We looked for the biaxial strain in the (001) plane that brings the minimum direct gap of NaMgAs (P4/nmm) to 2.328 eV (tolerance 0.009 eV), calculating with PBE0@PBE in GPAW. The crystal structures had been relaxed beforehand with PBE. Calculations can only be run at the following settings: -2.4, -1.2, 0, +1.2 and +2.4 %.

At 0 % the result is 2.288 eV. The value is below the target. With only one point the direction is unclear, so a second run at +1.2 % was made, giving 2.240 eV.

Drawing a straight line through the last two results suggests about −1.0 %. The nearest setting we can use is −1.2 %, giving 2.332 eV. Close enough to 2.328 eV, so the search is complete.